Suppose we need the density of TaNb3P4 (C2) to be 7.77 g/cm³, to within 0.01 g/cm³. At which strain along [100] under uniaxial stress does that happen? Calculations with PET-OMAD-S in UPET can tell us. For this question, the allowed settings are 0, +0.75, +1.5 and +2.25 %. A run at any other setting is not possible.

At 0 %, the first run comes out at 7.79 g/cm³. So far the value is too high. Since stretching a crystal usually lowers its density, the next setting should lie on the side this points to, so we try +0.75 %. It gives 7.77 g/cm³. That is within the tolerance of the target, so the search is finished.